At which strain along [100] under uniaxial stress does the density of Sn2SeS3 (Imm2) come to 4.78 g/cm³, within a tolerance of 0.01 g/cm³? To answer this, a series of PBEsol calculations was run in GPAW. Calculations are available only at -2.4, -1.2, 0, +1.2 and +2.4 %, so the answer can be given only in terms of these settings.

At -1.2 %, the initial run produces 4.82 g/cm³. It is established that stretching a crystal usually lowers its density. As the value found up to this point is too high, the search continued at +1.2 %, where the calculation gave 4.75 g/cm³.

The last two runs, joined by a straight line, suggest that the target lies at about +0.2 %. The next run therefore uses 0 %, the nearest setting available, and gives 4.78 g/cm³. This lies within the tolerance of the target, and the search therefore ends here.